Here the goal is a maximum zone-centre phonon frequency without LO shift of 301.29 cm⁻¹ for WSe2 (P6_3/mmc), within 0.60 cm⁻¹, and the setting to vary is biaxial strain in the (0001) plane. All runs use PBE+D3(BJ) in VASP 6.6.1. The available runs are at 0, +1, +2 and +3 %, and computing at any other setting was not possible.

I began at 0 % and got 305.48 cm⁻¹. With the first run at the end of the range already too high, the search could only move one way. Running +2 % gave 299.78 cm⁻¹.

Since 0 % and +2 % bracket the target, I tried +1 %, which lies between them, and got 302.74 cm⁻¹. In the end no available setting works. The target, 301.29 cm⁻¹, lies between the results of the neighbouring settings +1 % and +2 %, and both fall outside the tolerance. +1 % is closest, at 302.74 cm⁻¹, and a straight-line estimate between the two puts the target near +1.5 %.